I wanted to find which of 15 crystals that contain zinc has a mean nearest-neighbour distance of 2.85 Å, within 0.04 Å, calculating the mean nearest-neighbour distance for one candidate at a time with PBEsol in the unnamed code. The table below lists the mean atomic mass of each candidate, which was already known.

```
candidate,mean atomic mass (u)
La2ZnAg2Sn (Pc),112.94
YZn (CsCl type),77.14
MgZn3Cd2O6 (P31m),45.10
ZnCd3SeS3 (Ima2),72.22
Zn5Cd2GeO8 (P3m1),47.02
Zn2CdSe3 (Imm2),80.01
Sr3Zn4Sb4 (Immm),91.95
Cu2ZnSnS4 (I-42m),54.93
ZnPbO2 (P2_1/m),76.14
Li5Zn2 (R-3m),23.64
Zn2SnO3 (P3m1),49.58
Sr2Mn2ZnSb3 (I4mm),89.47
La2MnZnO6 (R-3),49.41
Mg2Zn2HgSe5 (I-4m2),77.48
ZnAu2SiSe2S2 (C2),88.68
```

To choose among the candidates, I rely on earlier results for crystals that contain zinc, which show that those with a higher mean atomic mass mostly have a larger mean nearest-neighbour distance. I started with Li5Zn2 and obtained 2.66 Å. The result is below the target. Next came Zn5Cd2GeO8, with a higher mean atomic mass of 47.02 u, which gave 2.01 Å. For Zn5Cd2GeO8 the value moved the wrong way, so the mean atomic mass is only a rough guide. The search continued. To bring the value up, I picked Sr3Zn4Sb4, with a higher mean atomic mass (91.95 u), and got 2.90 Å. By a linear estimate from the last two results, the target corresponds to a mean atomic mass near 89.43 u. The closest candidate left is Sr2Mn2ZnSb3, at 89.47 u. It gave 2.86 Å. With this result inside the tolerance, I have found the crystal, after four runs.